Finding the right bulk modulus among crystals of space group I-4

The aim here is to find, among 13 crystals of space group I-4, one with a bulk modulus of 54 GPa to within 1 GPa. Each candidate is calculated in turn using PET-OMat-S in UPET 0.3.1. The mean nearest-neighbour distance of every candidate is already known from earlier calculations. The table below collects these values.

| candidate | mean nearest-neighbour distance (Å) |
|---|---|
| AlTlAg2S4 | 2.39 |
| Mg4HgTe5 | 2.83 |
| Ga4Si2SeS | 2.43 |
| LiIn2AgS4 | 2.49 |
| ScGaCu2Se4 | 2.46 |
| MgZnCd2Te4 | 2.75 |
| TiSi4GeN8 | 1.77 |
| MgZnCd2S4 | 2.43 |
| LiCdAgSiSe4 | 2.43 |
| Al4SbAsP2 | 2.44 |
| AlGaCu2Te4 | 2.61 |
| MgZnCd2Se4 | 2.56 |
| LiZnPO4 | 1.69 |

For crystals of space group I-4, a larger mean nearest-neighbour distance has mostly gone along with a lower bulk modulus in earlier results. That trend guides which candidate to try.

First up is Mg4HgTe5, which gives 33 GPa. With the result below the target, we try MgZnCd2Te4, whose mean nearest-neighbour distance of 2.75 Å is smaller. Its result is 36 GPa. A linear estimate from the last two results points to a mean nearest-neighbour distance near 2.27 Å. The nearest remaining candidate is AlTlAg2S4, at 2.39 Å, which yields 54 GPa. It therefore matches the target of 54 GPa, and the search is complete.